## Search for a target bulk modulus among crystals of space group Pm-3m

The question considered is which of 12 crystals of space group Pm-3m reaches a bulk modulus of 56.31 GPa, with a tolerance of 7.00 GPa. The bulk modulus is computed candidate by candidate, with PET-OMat-S in UPET 0.3.1. Each candidate's volume per atom has already been calculated. The values are given in the table below.

```
candidate  volume per atom (Å³)
Co3RuSi8                   13.6
AlFe3B                     11.0
Zr3TaC4                    12.5
La3AlGe                    37.5
Ni3AgC                     11.2
TiTa3Si4                   17.0
Mn3InC                     12.0
HfCo3C                     11.2
Zr4CN3                     12.4
ScTi3N4                    10.0
Ti3TlN                     15.0
Mn4N                       10.5
```

The search draws on a tendency seen in earlier results for crystals of space group Pm-3m, where those with a larger volume per atom mostly have a lower bulk modulus.

The first calculation, for Zr4CN3, yields 236.25 GPa.

The value is above the target. Next comes a crystal with a larger volume per atom: La3AlGe, at 37.5 Å³. Its result is 34.70 GPa.

Since the result is below target, TiTa3Si4 is chosen for its smaller volume per atom of 17.0 Å³. It gives 141.41 GPa.

The search ended without a match. Taken together, the results so far and the search rule place the wanted crystal at a volume per atom between 17.0 Å³ and 37.5 Å³, but none of the untried candidates falls in that range. The closest result was that of La3AlGe, at 34.70 GPa.